### Screen of gold-doped crystals by change in volume per atom

Among 13 gold-doped crystals, one with a change in volume per atom within 0.100 % of −2.330 % is sought. Calculations with r2SCAN in the unnamed code are run for one candidate at a time.

For each candidate, the distance to the site's neighbours is already known from earlier calculations:

```
candidate    crystal structure                      defect  mean distance to neighbours (Å)
LiPd2Sn                Heusler  Au-doped, cell of 32 atoms                            2.776
Cd5HgO6                   C2/m  Au-doped, cell of 36 atoms                            2.289
CdAs2                   I4_122  Au-doped, cell of 24 atoms                            2.675
ZnGa2S4                  P-42m  Au-doped, cell of 28 atoms                            2.450
PbTe                 rock salt  Au-doped, cell of 32 atoms                            3.089
MgZn2Hg2Te5              I-4m2  Au-doped, cell of 50 atoms                            2.739
GeO2                  P4_2/mnm  Au-doped, cell of 24 atoms                            2.023
Al                      I4/mmm  Au-doped, cell of 36 atoms                            2.834
WSi2                    I4/mmm  Au-doped, cell of 27 atoms                            2.667
Co5NiS8                  F-43m  Au-doped, cell of 56 atoms                            2.351
SrCu2O3                   Cmmm  Au-doped, cell of 36 atoms                            2.034
HfN                  rock salt  Au-doped, cell of 54 atoms                            2.447
ZnCu2SiSe4                 I-4  Au-doped, cell of 32 atoms                            2.554
```

Earlier results for gold-doped crystals show that those with a larger distance to the site's neighbours mostly have a smaller change in volume per atom. This guides the choice of candidates. The first candidate is Au-doped Al, and its change in volume per atom comes out as 0.072 %. With the result too high, Au-doped PbTe follows, having a larger distance to the site's neighbours of 3.089 Å. It gives −2.381 %. This crystal is the one that was looked for, found after two runs.